## Searching crystals of space group Pmmm for a target maximum zone-centre phonon frequency without LO shift

This search looks for a maximum zone-centre phonon frequency without LO shift of 915 cm⁻¹, within 30 cm⁻¹, among 14 crystals of space group Pmmm, calculating one candidate at a time with r2SCAN in the unnamed code.

The candidates and their known mean atomic masses:

```
candidate    mean atomic mass (u)
TiTaAl2                        71
TiVSi2                         39
MnInNiRh                       83
SiGe2SnO8                      35
SiGe2PbO8                      42
NiCuPdSn                       87
ZnAgPt2                       141
CoCuAgSn                       87
TiTaGe2                        94
AlCuPbAs2                      90
MnAlNiRh                       61
MnGaNiRh                       72
Ti2AlGa                        48
Cu2AuPd6Sn3                   110
```

The choice draws on earlier results for crystals of space group Pmmm: there, a higher mean atomic mass usually comes with a lower maximum zone-centre phonon frequency without LO shift. The search starts with Ti2AlGa, which gives 322 cm⁻¹. The value falls short of the target, which points to a lower mean atomic mass. SiGe2SnO8, with 35 u, gives 918 cm⁻¹. This is the crystal the search was looking for.